Among 8 crystals of space group Pmm2 that contain oxygen, which one reaches a band gap of 1.0 eV, within 0.1 eV? Calculations with PBEsol in Quantum ESPRESSO go through them one at a time. For every candidate, earlier calculations provide the formation energy, listed below.

| candidate | formation energy (eV/atom) |
|---|---|
| KGaSeO | -1.151 |
| ZrHfPb2O6 | -2.580 |
| ZrHf2SiO8 | -3.100 |
| LiHf2AlO6 | -2.933 |
| Zr2GeSnO8 | -2.466 |
| RbGaSeO | -1.114 |
| LiHf2GaO6 | -2.538 |
| LiHf2InO6 | -2.653 |

For crystals of space group Pmm2 that contain oxygen, earlier data suggest the formation energy and the band gap mostly move in opposite directions: a higher formation energy usually means a smaller band gap. This steers the search.

We start with ZrHfPb2O6. Its band gap comes out at 2.2 eV. That is too high, so a crystal with a higher formation energy is next: KGaSeO, whose formation energy is -1.151 eV/atom. It gives 0.0 eV. Since the value falls short, we turn to Zr2GeSnO8, with a lower formation energy of -2.466 eV/atom. The result is 1.0 eV. This crystal meets the target, so the search is done.